**Adjusting biaxial strain in the (0001) plane to reach a set density for BaSr2Ti3O9 (P-3m1)**

Calculations with PBE in VASP are used to find the biaxial strain in the (0001) plane at which the density of BaSr2Ti3O9 (P-3m1) equals 5.45 g/cm³ to within 0.01 g/cm³. No settings other than -2, -1, 0, +1 and +2 % can be run.

The initial calculation is made at +2 % and returns 5.15 g/cm³. The result so far is too low, and stretching a crystal usually lowers its density. On that basis the search continues with 0 %, which returns 5.30 g/cm³. The last two runs, joined by a straight line, point to roughly -2.0 %. Run at -2 %: 5.45 g/cm³. This agrees with the target within tolerance, which ends the search.